At which biaxial strain in the (10-10) plane does the volume per atom of ZrBeSi (P6_3/mmc) reach 14.33 Å³, within 0.03 Å³? We answer this with PBEsol calculations in VASP. We can only run the calculation at the following settings: -1.5, -0.75, 0, +0.75 and +1.5 %.

We begin with -0.75 %, which gives 14.10 Å³. The value so far is too low. Since stretching a crystal usually gives it more volume, the next run uses 0 %, which gives 14.26 Å³. The last step went the right way but not far enough, so we go further, to +1.5 %. This gives 14.58 Å³. The runs at 0 % and +1.5 % enclose the target. The next one, at +0.75 %, gives 14.42 Å³. Here the search ends without a match. The results for 0 % and +0.75 % lie on either side of 14.33 Å³, and both are outside the tolerance. The better of the two is 0 %, at 14.26 Å³. Linear interpolation puts the target at about +0.33 %.